Let's find, for SiGe2Pb3 (P3m1), the pressure at which the density is 6.883 g/cm³, allowing 0.010 g/cm³ either way. The calculations are done with PET-OMat-S in UPET 0.3.1. Our options for the calculation are 0, 0.5, 1 and 1.5 GPa. Any answer has to be one of these.

At 0 GPa, the first calculation comes out at 6.744 g/cm³. We are too low at this point. The physics helps here: pressure raises the density. So we move to 0.5 GPa, and that gives 6.817 g/cm³. A straight line through the last two runs hits the target at about 0.95 GPa. The nearest available setting is 1 GPa, and there we get 6.887 g/cm³. That is within the tolerance, so we stop.